Target: lattice parameter a of GaAlAs2 (P-4m2) at 3.98 Å ± 0.01 Å. Variable: pressure. Method GFN1-xTB, program tblite 0.8.0. Runs are available only at 0, 1, 2 and 3 GPa.

Run 1, at 0 GPa: 4.02 Å. 2 GPa was chosen next because pressure usually shortens the lattice parameters and the value so far is too high. It gives 3.98 Å. This is within the tolerance around the target of 3.98 Å, so the search ends here after two runs.